At what biaxial strain in its plane does the ionisation energy of GaS (single layer) come to 6.14 eV, within 0.01 eV? Calculations with PBE in Quantum ESPRESSO answer this. Values exist only at -1.2, 0, +1.2 and +2.4 %, with no intermediate settings.

Run one, at 0 %, gives 6.20 eV. The result exceeds the target, and a single run fixes no direction, so a trial at -1.2 % is made, giving 6.27 eV. By a straight line through the two latest runs, the target lies at about +1.0 %, so +1.2 % is next, giving 6.14 eV. This meets the target within the tolerance and concludes the search.